Gallium-doped crystals: picking one by its change in volume per atom

We search 11 gallium-doped crystals for a change in volume per atom of 1.3 %, within 0.2 %, calculating one candidate at a time with PBE in Quantum ESPRESSO 7.5. Here is the distance to the site's neighbours for each candidate, taken from earlier calculations.

| candidate | crystal structure | defect | mean distance to neighbours (Å) |
|---|---|---|---|
| MgCdC2O6 | R-3 | Ga-doped, cell of 40 atoms | 2.03 |
| SiO2 | I-42d | Ga-doped, +1% biaxial strain in the (001) plane, cell of 24 atoms | 1.83 |
| Si5GeN8 | I-4 | Ga-doped, cell of 28 atoms | 1.92 |
| HfGeO4 | Cmmm | Ga-doped, cell of 24 atoms | 2.04 |
| Sn5C3 | P-43m | Ga-doped, cell of 32 atoms | 2.50 |
| MgZn4O5 | Cm | Ga-doped, cell of 30 atoms | 1.91 |
| CuAgHgI4 | P222 | Ga-doped, cell of 28 atoms | 2.85 |
| Si5Ge | Imm2 | Ga-doped, cell of 30 atoms | 2.43 |
| FeNiB2 | Amm2 | Ga-doped, cell of 24 atoms | 2.31 |
| SiGeSn2 | R3m | Ga-doped, cell of 28 atoms | 2.57 |
| Pb3TeSe2 | C2/m | Ga-doped, cell of 30 atoms | 3.10 |

Earlier results for gallium-doped crystals show that those with a larger distance to the site's neighbours mostly have a smaller change in volume per atom. We use that to pick which candidate to try. We start with Ga-doped MgCdC2O6, and its change in volume per atom comes out at 1.6 %. Too high. We move to a larger distance to the site's neighbours and take Ga-doped HfGeO4, whose distance to the site's neighbours is 2.04 Å. It gives 1.3 %. Here we find it: this is the crystal we are after.